Which of the crystals of space group C2/m has the wanted minimum direct gap

The target was a minimum direct gap of 2.334 eV, within 0.100 eV, and the candidates were 10 crystals of space group C2/m. I calculated them one at a time with LDA in CP2K.

I started from the volume per atom values that earlier calculations had produced for the candidates:

| candidate | volume per atom (Å³) |
|---|---|
| Mg3Te2Se | 24.0 |
| Ge3SnO8 | 9.7 |
| MgAs2O6 | 11.9 |
| SnH4N2F2 | 8.7 |
| Y2Sc3InN6 | 12.2 |
| ZrTiO4 | 12.5 |
| SiGe7 | 21.5 |
| Sc4GaN5 | 10.6 |
| Sn2OF2 | 17.2 |
| Si3Ge | 20.1 |

Among crystals of space group C2/m, earlier results showed volume per atom and minimum direct gap mostly moving in opposite directions: a larger volume per atom usually meant a smaller minimum direct gap. This guided the choice.

I started with SiGe7, which gave 0.360 eV.

The result fell short, so the next pick was MgAs2O6, which has a smaller volume per atom (11.9 Å³). That gave 2.722 eV.

Joining the last two results with a straight line gave about 13.5 Å³ for the volume per atom needed. I picked ZrTiO4 (12.5 Å³), the nearest one left, and got 3.021 eV.

The step to ZrTiO4 led away from the target, against expectation, so the volume per atom did not tell the whole story. The search continued. Since the value was too high, I went for Sn2OF2, with a larger volume per atom of 17.2 Å³. It came out at 2.309 eV.

That was within the tolerance of the target, so this crystal was the one I was looking for.